This section looks for the thickness of a film with (110) faces that gives AlN (zinc blende) a mean nearest-neighbour distance of 1.852 Å, within 0.001 Å. All runs use MACE-MPA-0+D3(BJ) in MACE 0.3.16. Calculations are available only at 6.2, 7.8, 9.3 and 10.9 Å.

The starting point is 10.9 Å. There the value is 1.863 Å. A value that is too high came from the first run. That run used a setting at the end of the range. The remaining candidates all lie on one side. 7.8 Å comes next. The result is 1.852 Å. The result matches the target of 1.852 Å within the tolerance. No further run is needed.